The question is which pressure brings the density of Nb2C (CdI2 type) to 8.163 g/cm³, with a tolerance of 0.020 g/cm³. It is answered with PBE+rVV10L calculations in VASP. Only the following settings can be computed: 0, 3, 6 and 12 GPa.

The search begins at 6 GPa, which gives 7.992 g/cm³. The last result is too low. Given that pressure raises the density, the search moves to 12 GPa. This setting yields 8.177 g/cm³. This is within the tolerance, and the search ends here. From interpolation between the calculated points, 8.163 g/cm³ corresponds to roughly 11.55 GPa.